The question was which of 12 crystals that contain hafnium would reach a formation energy of -1.91 eV/atom, to within 0.10 eV/atom. To answer it, the formation energy was calculated for one candidate after another with PBE, using SIESTA.

For all candidates, the mean atomic mass was already available, as shown in the table.

| candidate | structure | mean atomic mass (u) |
|---|---|---|
| Hf5Ti3C4 | P3m1 | 90.3 |
| HfSiGe2 | R3m | 88.0 |
| Hf5Nb2N7 | C2/m | 84.0 |
| HfTiNb2O8 | Cm | 45.0 |
| HfVO4 | P2_1/c | 48.9 |
| HfSi2SnC2 | Imm2 | 62.9 |
| Hf6TaSi7 | C2/m | 103.5 |
| KScHf2O6 | Amm2 | 53.7 |
| ZrHfTiN3 | Imm2 | 59.9 |
| ZrHfCN | P4/mmm | 73.9 |
| HfNb2N3 | I4/mmm | 67.7 |
| ScHf3 | P6_3/mmc | 145.1 |

Earlier results for crystals that contain hafnium showed that those with a higher mean atomic mass mostly had a higher formation energy, and this was used to guide the choice of candidates.

First, HfSiGe2 was calculated, giving a formation energy of 0.32 eV/atom.

Because the result was too high, the search turned to a lower mean atomic mass. HfTiNb2O8, with a mean atomic mass of 45.0 u, gave -2.91 eV/atom.

A linear estimate from the last two results placed the target at a mean atomic mass of about 58.3 u. The nearest candidate left was ZrHfTiN3 (59.9 u), which gave -1.92 eV/atom.

This matched the target of -1.91 eV/atom, and the search was stopped.